# Finding the biaxial strain in the (010) plane that gives Mg5Zn5AgAu (Pm) a chosen volume per atom

For Mg5Zn5AgAu (Pm), the volume per atom should reach 17.391 Å³, within 0.020 Å³. The task is to find the biaxial strain in the (010) plane at which this happens. Each run is a PBEsol calculation in SIESTA. Results can be computed for -1.5, -1, -0.5 and 0 %, but not for any other setting.

The search begins at −1 %. Here the result is 17.268 Å³. So far the result is too low. Since stretching a crystal usually gives it more volume, the next setting should be 0 %. The run with 0 % gives 17.441 Å³. I drew a straight line through the last two results. It meets the target at about −0.29 %. The nearest setting is −0.5 %, which gives 17.338 Å³. No setting meets the target of 17.391 Å³. It falls between the results for −0.5 % and 0 %, which are neighbours. Both results miss the tolerance. The best choice is 0 %, which gives 17.441 Å³. Linear interpolation puts the target at about −0.24 %.